The volume per atom of Ti2Pb4Sb2O13 (Imm2) is to be brought to 13.74 Å³, within 0.03 Å³, by adjusting the biaxial strain in the (100) plane. Each setting is calculated with PBE using VASP. Calculations are available only at the following settings: -1.5, -0.75, 0, +0.75 and +1.5 %.

A first calculation at 0 % gives 14.01 Å³. The next run uses -0.75 % and gives 13.87 Å³. This choice follows from the value so far being too high, since stretching a crystal usually gives it more volume. A linear estimate based on the last two runs gives about -1.45 %. Taking the nearest available setting, -1.5 %, the result is 13.73 Å³. At -1.5 %, with 13.73 Å³, the target of 13.74 Å³ is met after three runs.